The effective hole mass of crystals of four elements: locating a target value

The task is to find, among 9 crystals of four elements, a crystal whose effective hole mass is 0.56 mₑ. A deviation of 0.04 mₑ is allowed. The calculations use r2SCAN in the unnamed plane-wave code, one crystal after another.

Start with what is known. Earlier calculations give the following band gaps for the candidates.

| candidate | structure | band gap (eV) |
|---|---|---|
| AlGaP2S8 | C2 | 2.333 |
| LaNbSi2O8 | I-4m2 | 2.653 |
| Na3LiNb4O12 | C2 | 4.194 |
| AlIn4As2P3 | R3m | 0.832 |
| MgZn4S4O | Imm2 | 2.169 |
| Mg2Zn2CdTe5 | Imm2 | 1.932 |
| BaZrAl2O6 | R32 | 3.552 |
| TaNbBi2O8 | P2 | 2.696 |
| Al3AgAs2Se2 | P-4m2 | 1.655 |

To choose, we look at earlier results for crystals of four elements. There, a larger effective hole mass mostly goes with a larger band gap.

The search begins with Na3LiNb4O12, which gives 3.34 mₑ. We are too high. A crystal with a smaller band gap should help. Al3AgAs2Se2 has 1.655 eV and gives 0.42 mₑ. A linear estimate from the last two results gives a band gap of about 1.777 eV. Among the crystals left, Mg2Zn2CdTe5 is nearest, at 1.932 eV. There we get 0.38 mₑ. The value for Mg2Zn2CdTe5 went away from the target. The band gap is clearly not the only factor. The search continues. We are too low. A crystal with a larger band gap should help. MgZn4S4O has 2.169 eV and gives 0.59 mₑ. This is the crystal sought. We found it after four runs.